**Picking from aluminium vacancies by defect formation energy**

Search among 11 aluminium vacancies for a defect formation energy of 12.2 eV, tolerance 0.5 eV. Each candidate run separately with PBE in the unnamed plane-wave code. Each candidate already has a calculated maximum shift of a host atom. The values are below.

```
candidate   crystal structure                                                 defect  max. shift of a host atom (Å)
Sc2Al2InN5                 Cm             Al vacancy (6-fold site), cell of 29 atoms                           0.57
TiTaAl4                  Amm2             Al vacancy (site 2 of 4), cell of 35 atoms                           0.11
Zn2Al5                   C2/m  Al vacancy (next to 10 Al and 2 Zn), cell of 34 atoms                           0.09
Al2O3                    C2/m             Al vacancy (6-fold site), cell of 29 atoms                           0.37
Be2Al3GaO8                 Pm             Al vacancy (site 1 of 3), cell of 41 atoms                           0.26
ZrHfAl4C5                 R3m             Al vacancy (site 1 of 4), cell of 32 atoms                           0.14
Al2RuB6                  R-3m                           Al vacancy, cell of 35 atoms                           0.22
VAl3                   I4/mmm             Al vacancy (site 2 of 2), cell of 35 atoms                           0.20
MgAlAu2              P6_3/mmc                           Al vacancy, cell of 31 atoms                           0.09
Al5Mo                    R-3c   Al vacancy (next to 9 Al and 3 Mo), cell of 47 atoms                           0.14
Al2Cu            antifluorite                           Al vacancy, cell of 47 atoms                           0.03
```

For aluminium vacancies, a larger maximum shift of a host atom mostly goes with a higher defect formation energy. That is from earlier results. We use it to pick the next candidate. First candidate: the Al vacancy in Al2Cu. Defect formation energy: 1.8 eV. Under target, so larger maximum shift of a host atom next. Candidate the Al vacancy in Al2O3, maximum shift of a host atom 0.37 Å. Result: 12.2 eV. So this crystal meets the target of 12.2 eV. Search finished after two runs.